**A screen of films that contain sulfur by ionisation energy**

Which of 14 films that contain sulfur has an ionisation energy of 5.56 eV, within 0.09 eV? The ionisation energy is calculated for one candidate at a time. The calculations use r2SCAN in VASP 6.6.1. The structures came from an earlier relaxation. That relaxation used PBEsol. Each candidate's band gap comes from an earlier calculation. The table gathers these values.

| candidate | crystal structure | film | band gap (eV) |
|---|---|---|---|
| Ge4SnTe2S3(11-20) | R3m | 4.0 Å | 1.26 |
| ZrTiS4(010) | P2_1/m | 3.7 Å | 1.66 |
| Ti3S2O4(001) | – | 7 Å, S at the surface | 1.32 |
| Pb4SeS3(10-10) | R-3m | 3.6 Å | 0.95 |
| LiGaS2(11-20) | P3m1 | 15.2 Å | 1.86 |
| Hg5Se4S(11-20) | R3m | 4.3 Å | 1.40 |
| La3B3S2O7(010) | – | 8 Å, S at the surface | 2.30 |
| Pb3Te2S(100) | I4/mmm | 11.1 Å | 0.22 |
| Pb3SeS2(001) | Immm | 19.0 Å | 0.31 |
| Ge3TeSeS(010) | Cm | 5.9 Å | 0.66 |
| Zr2SO3(100) | – | 10 Å, S at the surface | 1.69 |
| Na2CdSnS4(001) | I-42m | 16.4 Å | 0.93 |
| SnPb2S3(100) | Immm | 8.3 Å | 1.25 |
| Sn7Se5S2(110) | C2/m | 8.1 Å | 0.84 |

For films that contain sulfur, earlier results link two properties. When the band gap is larger, the ionisation energy is mostly higher. The search follows this trend.

The first calculation is for Pb3Te2S(100). It gives an ionisation energy of 4.53 eV.

The value falls short. So the search moves to a larger band gap. Next is Sn7Se5S2(110), with 0.84 eV. It yields 4.88 eV.

The last two results define a straight line. That line meets the target at a band gap near 2.04 eV. So LiGaS2(11-20) is next, at 1.86 eV. It yields 6.07 eV.

A straight line through the last two results puts the target at a band gap of about 1.42 eV. Among the crystals left, Hg5Se4S(11-20) comes nearest, at 1.40 eV. It gives 5.54 eV.

This meets the target. The crystal is Hg5Se4S(11-20), with 5.54 eV.